## Ta5Si3 (I4/mcm): adjusting biaxial strain in the (001) plane to reach a target volume per atom

At which biaxial strain in the (001) plane does the volume per atom of Ta5Si3 (I4/mcm) reach 16.22 Å³, within 0.03 Å³? We answer this with PET-OMat-S calculations in UPET 0.3.1. The settings available for the runs are -1.6, -0.8, 0, +0.8 and +1.6 %, and no others.

Run one is at 0 %. It gives 16.03 Å³. The current value is too low. From physics, stretching a crystal usually gives it more volume. That points us to +0.8 %, and the run gives 16.20 Å³. The run at +0.8 % gives 16.20 Å³, which meets the target of 16.22 Å³. The search ends here after two runs.